Sought is the crystal among 12 crystals that contain nitrogen with a band gap of 2.047 eV, within 0.090 eV. The band gap is calculated one candidate at a time with mBJ in VASP. Prior to these calculations, the structures had been relaxed with PBE. The following table gives the mean atomic mass of each candidate, known in advance.

```
candidate          mean atomic mass (u)
Ga6PN5 (Cm)                       43.28
YAl4GaN6 (Cm)                     29.22
ScAlN2 (C2/m)                     24.99
Al2GaIn2N5 (Cm)                   42.34
AlBPN (P3m1)                      20.69
ScAlGaN3 (I4mm)                   30.61
ScAlGa2N4 (R3m)                   33.43
YAlInN3 (I4mm)                    45.45
Al6P5N (P31m)                     27.56
La3Ti2N3O4 (Immm)                 51.54
MgSiN2 (R-3m)                     20.10
ScAlN2 (P4/mmm)                   24.99
```

Among crystals that contain nitrogen, a higher mean atomic mass has mostly been found together with a smaller band gap in earlier calculations, and the search is guided accordingly. A band gap of 2.360 eV is obtained for ScAlGa2N4, the first candidate. Since the value is too high, Ga6PN5 is calculated next for its higher mean atomic mass of 43.28 u. The result is 0.716 eV. This is too low, so a crystal with a lower mean atomic mass is taken next: Al2GaIn2N5, with 42.34 u. It gives 2.042 eV. The crystal sought is thus identified after three runs.